Calculations with optB88-vdW in CP2K were used to determine the biaxial strain in the (0001) plane at which W4TeSe7 (P3m1) attains a band gap of 0.650 eV, within 0.009 eV. All calculations were performed on structures relaxed beforehand with PBE+D3(BJ). Only the settings 0, +1, +2 and +3 % are accessible in the present set of runs.

We started at 0 %, which gives 0.670 eV. +2 % was tried next, because the first run, made at the end of the range of settings, gave a value that was too high and left candidates on one side only. It gave 0.503 eV.

Between 0 % and +2 % the result crosses the target. At +1 %, the next run gives 0.647 eV. This lies within the tolerance, and the search for 0.650 eV ended after three runs.

Below, each run discussed in this section is listed in the sequence in which it was made.

```
strain (%)  band gap (eV)
0                   0.670
2                   0.503
1                   0.647
```